## Searching among crystals of space group P-43m for a wanted refractive index

Target: a refractive index of 2.448, with a tolerance of 0.040. Candidates: 10 crystals of space group P-43m. Each is calculated in turn with PBEsol in VASP 6.6.1. We start from the minimum direct gap of each candidate, known from earlier calculations:

| candidate | minimum direct gap (eV) |
|---|---|
| NbCu3S4 | 2.104 |
| Li3NbS4 | 3.073 |
| Be4Te3Se | 1.809 |
| GaAl3N4 | 3.316 |
| InB3N4 | 3.363 |
| Hf3GeO8 | 4.390 |
| CuBC4N4 | 3.432 |
| Na3NbS4 | 3.035 |
| Na3CaLaSe4 | 2.551 |
| Al3GaP4 | 1.490 |

Among crystals of space group P-43m, a larger minimum direct gap has mostly gone with a lower refractive index in earlier results, and this guides which candidate we try.

The calculation for Be4Te3Se, our first candidate, gives a refractive index of 2.694. The last value is too high. A larger minimum direct gap points to NbCu3S4, at 2.104 eV, which gives 2.591. A linear estimate based on the last two results gives a minimum direct gap of about 2.514 eV. The closest remaining candidate, Na3CaLaSe4 with 2.551 eV, gives 2.088. The search comes up empty this time. Every result so far, together with the rule we followed, points to a minimum direct gap between 2.104 eV and 2.551 eV for the wanted crystal. Yet no untried candidate has a value in that window. NbCu3S4 came closest, with 2.591.